**Tuning the mean nearest-neighbour distance of ZnSe (zinc blende) by biaxial strain in the (001) plane**

Aim: the biaxial strain in the (001) plane that brings the mean nearest-neighbour distance of ZnSe (zinc blende) to 2.452 Å, within 0.001 Å. Method: PBEsol in GPAW. The protocol allows runs at -2, -1, 0, +1 and +2 % and at no other settings.

I begin with a run at 0 % and obtain 2.438 Å.

So far the value is too low. It is known that stretching a crystal usually moves its atoms apart. I therefore choose +2 % as the next setting and obtain 2.451 Å. With this the target is met, and I close the search after two runs.